Using VASP 6.6.1 with PBE, we search for the biaxial strain in the (0001) plane at which the mean nearest-neighbour distance of Hf3TiC3N (R3m) equals 2.250 Å within 0.002 Å. Calculations can only be run at the following settings: -1, 0, +1 and +2 %.

A first run at -1 % yields 2.239 Å. At this stage the value is too low. We know that stretching a crystal usually moves its atoms apart, so we move to +1 % and obtain 2.260 Å.

From a straight line through the two most recent points, the target lies near 0.0 %. At 0 %, the nearest available setting, the result is 2.249 Å. This result is close enough to the target, so no further runs are needed.

For reference, all of the runs are collected in the following table in the order they were made.

```
strain (%),mean nearest-neighbour distance (Å)
-1,2.239
1,2.260
0,2.249
```